The goal is to find, among 8 crystals of three elements, a crystal with an elastic constant C44 of 18 GPa. A deviation of 2 GPa is accepted. The elastic constant C44 of each candidate is computed separately with SevenNet-0 in SevenNet 0.13.0. Earlier calculations provide one volume per atom per candidate. The table lists these values.

| candidate | structure | volume per atom (Å³) |
|---|---|---|
| Sc2ZnO4 | spinel | 12.28 |
| Si7SnC8 | P3m1 | 11.20 |
| CrFeO3 | R3c | 10.42 |
| NaSbSe2 | R-3m | 26.61 |
| Ti2Sb2O7 | Fd-3m | 12.26 |
| Al6AsP5 | P3m1 | 21.25 |
| CaMgGe | half-Heusler | 26.16 |
| ZrTiN2 | P4/mmm | 11.10 |

Earlier results indicate a rule for crystals of three elements. Those with a larger volume per atom mostly show a lower elastic constant C44. The search relies on this rule. The search begins with ZrTiN2, which gives an elastic constant C44 of 76 GPa. This is too high. A crystal with a larger volume per atom is next: NaSbSe2, with 26.61 Å³. It gives 17 GPa. NaSbSe2 gives 17 GPa, which meets the target. Two runs were made in all.